### Finding the biaxial strain in the (11-20) plane that gives ZrSi4GeN8 (R3m) a chosen volume per atom

At which biaxial strain in the (11-20) plane does the volume per atom of ZrSi4GeN8 (R3m) come to 9.37 Å³, within 0.02 Å³? The following runs with SevenNet-l3i5+D3(BJ) in SevenNet 0.13.0 settle this. The workflow can run calculations only at -1, 0, +1 and +2 %.

The search begins with a run at 0 %, which gives 9.49 Å³.

The current value is too high. Since stretching a crystal usually gives it more volume, the next setting has to lie on the side that corrects this, which is -1 %. It gives 9.36 Å³.

That is close enough to 9.37 Å³ to fall within the tolerance, and the search stops after two runs.

If one interpolates between the runs, 9.37 Å³ itself falls at about -0.92 %.